Search among crystals of space group R-3c for a target minimum direct gap

To identify which of 10 crystals of space group R-3c had a minimum direct gap of 5.43 eV within 0.20 eV, the candidates were calculated individually with PBEsol+D3 in SIESTA 5.4.2. The table below gives the volume per atom of every candidate, as known from previous calculations.

```
candidate	volume per atom (Å³)
LaAlS3	20.0
MgCO3	9.2
CaCO3	12.0
BaCO3	16.4
CdCO3	11.2
LaAlSe3	23.4
LaAlO3	10.7
In2O3	12.9
SrCO3	14.1
Al2O3	8.5
```

Among crystals of space group R-3c, a larger volume per atom had been found mostly to go with a smaller minimum direct gap in earlier results. The search made use of this trend.

Al2O3 was calculated first, and its minimum direct gap was found to be 6.03 eV. Being too high, the result led to the choice of LaAlO3, a crystal with a larger volume per atom of 10.7 Å³, which yielded 3.82 eV. A straight line through the last two results put the target at a volume per atom of about 9.1 Å³. Of the candidates left, MgCO3 came nearest, at 9.2 Å³, and it gave 5.50 eV. This result identified the crystal that had been sought, after three runs.